Target for this series: a band gap of 2.260 eV for GaBN2 (P-62m), within 0.010 eV, by adjusting the pressure. Calculations are done with vdW-DF in SIESTA 5.4.2. All calculations start from geometries relaxed with r2SCAN+rVV10. No settings other than 0, 0.5, 1 and 2 GPa could be computed in this series.

The first run, at 0 GPa, gave 2.319 eV. Because the first run was made at the extreme setting and its result was too high, the search can proceed in one direction only. The run at 1 GPa followed and gave 2.198 eV. A linear estimate from the last two results places the target near 0.49 GPa. The run at 0.5 GPa, the closest setting available, gave 2.267 eV. The result agrees with the target of 2.260 eV within the tolerance, so no further runs are needed. The search took three runs.

The table below records each of these runs in the sequence in which it was performed.

| pressure (GPa) | band gap (eV) |
|---|---|
| 0 | 2.319 |
| 1 | 2.198 |
| 0.5 | 2.267 |